### Tuning the mean nearest-neighbour distance of Cd2AsBr (P3m1) through the biaxial strain in the (0001) plane

The question was what biaxial strain in the (0001) plane brings the mean nearest-neighbour distance of Cd2AsBr (P3m1) to 2.6311 Å, give or take 0.0010 Å. I searched for the answer with PBEsol in VASP. Runs are possible only at -0.5, 0, +0.5 and +1 %.

At 0 %, the first result was 2.6285 Å.
The last result was too low, and since stretching a crystal usually moves its atoms apart, +0.5 % was the sensible next setting. That run gave 2.6333 Å.
I ended without a setting that works. 0 % and +0.5 % are adjacent settings whose results bracket 2.6311 Å, yet both miss the tolerance. +0.5 % comes closest at 2.6333 Å, and interpolating linearly puts the target near +0.27 %.